Problem: find the biaxial strain in the (001) plane at which the elastic constant C33 of AlBN2 (P-4m2) reaches 387.34 GPa within 6.00 GPa. The elastic constant C33 is calculated with PBEsol in Quantum ESPRESSO 7.5. Calculations are available only at the following settings: 0, +1.5, +3 and +4.5 %.

A first calculation at 0 % returns 515.68 GPa. An extreme setting was used first and gave a value above the target. The search is thus confined to the settings on the opposite side, of which +3 % is taken next. It yields 426.30 GPa. From the last two runs a linear estimate gives about +4.3 %, so the next run is at +4.5 %, the nearest setting to it. It returns 386.06 GPa. At +4.5 %, with 386.06 GPa, the target of 387.34 GPa is met after three runs.